The task was to find the biaxial strain in the (100) plane at which the density of TaNb3O8 (C222) reached 6.89 g/cm³, within 0.02 g/cm³. This was answered with calculations using PBEsol in VASP. Calculations were possible only at -2, -1, 0, +1 and +2 %, so the search was restricted to these settings.

The first run, at 0 %, gave 6.94 g/cm³.

The next setting followed from physics: stretching a crystal usually lowers its density. As the value was too high, we ran +2 %, which gave 6.77 g/cm³.

The last two runs, joined by a straight line, pointed to about +0.6 %. The next run was therefore made at +1 %, the nearest available setting, and gave 6.85 g/cm³.

Both 0 % and +1 % were run, and their results bracketed 6.89 g/cm³ without either falling inside the tolerance. The nearer one was +1 %, which gave 6.85 g/cm³. Joining the two results by a straight line suggested that the target would be met at about +0.6 %.